**Setting the density of GeSb2Se4 (I-4m2) by way of the pressure**

The question is at what pressure the density of GeSb2Se4 (I-4m2) equals 6.229 g/cm³, give or take 0.030 g/cm³. Each run is a PBEsol calculation in CP2K. The choice is limited to 0, 2, 4, 6 and 8 GPa. Settings in between can't be run.

At 8 GPa, the result is 6.396 g/cm³. The value so far is too high. Since pressure raises the density, the next setting to try is 6 GPa. It gives 6.245 g/cm³. This meets the target, and we stop.